The aim of this part of the work was to locate the biaxial strain in the (111) plane for which the volume per atom of AlNi (CsCl type) equals 11.975 Å³ within a tolerance of 0.030 Å³. The calculations were carried out with PBE in CP2K. Since runs are possible only at -1.6, -0.8, 0, +0.8 and +1.6 %, the answer is restricted to these values.

At 0 %, the initial run gives 12.105 Å³. It is known that stretching a crystal usually gives it more volume. As the current result was too high, this pointed to -0.8 % as the next setting, and the run there gave 11.963 Å³. The result is thus within the tolerance, and the search concluded after two runs in total. An interpolation between the calculated points places the exact value of 11.975 Å³ at approximately -0.732 %.